For KNbSO2 (P4mm), I searched for the biaxial strain in the (001) plane that gives an electronic permittivity of 5.149 within 0.020, using PBE in VASP. The setting can only take the values 0, +1.5, +3 and +4.5 %.

At 0 % the result is 4.675. Result of the first run is too low, and it was taken at the outermost setting. The search therefore continues on the only side left, with +1.5 %, giving 4.793. Continuing in the same direction to +4.5 % gives 5.158. That is within the tolerance of the target, so the search stops here after three runs.